The aim is to find the pressure at which YHF (half-Heusler) has a minimum optical phonon frequency of 325 cm⁻¹ to within 3 cm⁻¹, using r2SCAN in the unnamed code. Only 0, 4, 8 and 12 GPa can be used as settings for the runs.

A first calculation at 0 GPa yields 300 cm⁻¹.

The opening run used the end setting and fell short. Only one side of the range is left to try, so the next run uses 8 GPa, giving 346 cm⁻¹.

From the last two runs, a linear estimate gives roughly 4.3 GPa. The run at 4 GPa, the closest available, yields 324 cm⁻¹.

Close enough to 325 cm⁻¹, so the search is complete.